**Biaxial strain in the (0001) plane as a control on the minimum direct gap of Zn2TeSe (R3m)**

Using PBEsol in VASP 6.6.1, we searched for the biaxial strain in the (0001) plane giving a minimum direct gap of 0.429 eV for Zn2TeSe (R3m), to within 0.007 eV. Runs were possible only at -2.4, -1.2, 0, +1.2 and +2.4 %.

The search began at +2.4 %, with a result of 0.477 eV. Because the first run, at an extreme setting, already gave a value that was too high, the search could only move in one direction. 0 % came next and gave 0.427 eV.

That result lay close enough to the target of 0.429 eV, so no further runs were made. Interpolating between runs, exactly 0.429 eV would have been reached at about +0.10 %.